We determine the strain along the line at right angles to a shortest lattice vector under uniaxial stress at which MoS2 (single layer) has a minimum direct gap of 1.837 eV. The tolerance is 0.008 eV. Calculations use LDA as implemented in SIESTA 5.4.2. Calculations are available only at -1.6, -0.8, 0, +0.8 and +1.6 %.

Our first run uses 0 % and returns 1.872 eV. The first value is too high. To learn which way to move, we run at +0.8 %. This gives 1.834 eV. The target, 1.837 eV, is thus met within the tolerance. In total the search took two runs. Between the runs, interpolation gives about +0.737 % for exactly 1.837 eV.